The task is to find the biaxial strain in the (001) plane at which the minimum optical phonon frequency of CsO2 (I4/mmm) reaches 158 cm⁻¹, within 2 cm⁻¹. Calculations with optB88-vdW in SIESTA 5.4.2 answer this. Calculations are available only at -1.2, 0, +1.2 and +2.4 %.

The starting point is 0 %. There the value is 144 cm⁻¹. The target is higher than this. To learn which way to go, a second run is made at +1.2 %. It yields 136 cm⁻¹. A linear estimate gives about −2.1 %. The run is made at −1.2 %, as close as the settings allow. The result is 159 cm⁻¹. The tolerance is met. The search took three runs in total.